The maximum atomic spin moment of CrMoBiSb3 (Pm) depends on the strain along [100] under uniaxial stress, and the task is to find the setting at which it equals 2.57 μB within 0.01 μB. All calculations use PBEsol in VASP 6.6.1. Runs can be carried out only at -2.4, -1.2, 0, +1.2 and +2.4 %, so the answer has to be found among these settings.

The search begins at +2.4 %, where the result is 3.00 μB.
The search began at one of the two extreme settings, and the value obtained there was too high. This leaves only the settings on a single side as options, and 0 % was run next. It gave 2.60 μB.
The direction of the last step was right, but its size was not sufficient. At -2.4 %, further along, the calculation gives 2.55 μB.
By a linear estimate from the two most recent runs, the target lies at about -1.4 %. The calculation at the nearest available setting, -1.2 %, gives 2.57 μB.
The value now agrees with the target of 2.57 μB within the tolerance, and the search is complete after four runs.